**Choice of the pressure for a given lattice parameter c of Ni2Ir2SiGe3 (Pm)**

At which pressure does the lattice parameter c of Ni2Ir2SiGe3 (Pm) reach 5.9600 Å, within 0.0060 Å? We answer this with PET-OMat-S calculations in UPET. The choice of setting is limited to 0, 4, 8, 12 and 16 GPa.

The first run, at 0 GPa, gives 6.0377 Å. The value so far is too high. Since pressure usually shortens the lattice parameters, the next setting is 8 GPa. It gives 5.9641 Å. The result meets the target of 5.9600 Å within the tolerance. The search ends after two runs.